Using r2SCAN+D3(BJ) in GPAW 26.7.0, we calculate the ionisation energy of candidates from a set of 14 sheets that contain antimony, one at a time, until one lies within 0.1 eV of 6.4 eV. Earlier calculations give the band gap for each of the candidates, as listed below.

```
candidate            form  band gap (eV)
Sb4Se3S3         2 layers           1.23
BiSb3Te3Se3  single layer           0.78
SbAsI6       single layer           2.29
Ge3Sb2O9     single layer           4.75
BiSbS2I2         2 layers           1.95
Bi3SbTe6     single layer           1.14
YSbI6            2 layers           2.92
AgSbP2Se6    single layer           1.62
Sb2S3        single layer           1.57
SbI3         single layer           2.46
Sb2Te3       single layer           0.92
SiSbTe3      single layer           1.33
BiSb5Te9     single layer           0.94
Sb2Se3       single layer           0.79
```

Among sheets that contain antimony, a larger band gap mostly goes with a higher ionisation energy, according to earlier results. That helps us decide which candidate to try. Our first candidate, Sb2S3, gives an ionisation energy of 5.6 eV. That is too low, so we move to a crystal with a larger band gap: YSbI6, at 2.92 eV. It gives 6.4 eV. This is the crystal we were looking for, so the search stops here.